# Searching crystals of space group P2/m for a given maximum zone-centre phonon frequency without LO shift

To find which of 14 crystals of space group P2/m reaches a maximum zone-centre phonon frequency without LO shift of 154.44 cm⁻¹ (within 20.00 cm⁻¹), I calculated candidates one after the other using PBEsol in VASP. For each candidate, the bulk modulus is known from previous calculations:

```
candidate     bulk modulus (GPa)
Sn4Pb2Te3Se3               49.83
LaScO3                    125.46
Mg4ZrSnO8                 141.12
Sc2AlGa3N6                222.60
YScGaInN4                 173.70
Al2CuAg                   111.53
MgZn4CdO6                 173.10
GaInB2N4                  156.81
MgScSe2I                   30.93
Mg4ZnCdO6                 159.43
ScInCu2O4                 139.49
Mg4GeSnO8                 143.09
AlGaCu2O4                 174.35
FeRuS4                    175.36
```

Earlier results for crystals of space group P2/m show that those with a higher bulk modulus mostly have a higher maximum zone-centre phonon frequency without LO shift as well, so I used that to guide the choice.

Starting with MgZn4CdO6, I got a maximum zone-centre phonon frequency without LO shift of 534.27 cm⁻¹.

That is too high, so the next candidate needed a lower bulk modulus: Al2CuAg, with 111.53 GPa. It gave 341.90 cm⁻¹.

Going by a straight line through the last two results, a bulk modulus of about 51.53 GPa should hit the target. That made Sn4Pb2Te3Se3, with 49.83 GPa, the next choice, and it gave 143.56 cm⁻¹.

That puts it within the tolerance, so I stopped the search with this crystal.